On the pressure required for a specified lattice thermal conductivity at 300 K in Al2O3 (R-3c)

The aim is to determine the pressure at which the lattice thermal conductivity at 300 K of Al2O3 (R-3c) reaches 41.2 W/(m K) to within 1.0 W/(m K). The question is addressed through calculations with PBEsol in VASP 6.6.1. Runs were possible at 0, 5, 10, 15 and 20 GPa only, and the discussion below is confined to these settings.

The first calculation, at 20 GPa, gives 61.0 W/(m K). An extreme setting was chosen for the first run, and the result exceeds the target. Consequently the search is confined to one side of the range. The next run, at 15 GPa, returns 54.3 W/(m K). A linear estimate based on the last two runs places the target near 5.2 GPa. The closest setting that can be used is 5 GPa, and there the result is 41.1 W/(m K). This is sufficiently close to the target value of 41.2 W/(m K), and the search ends here.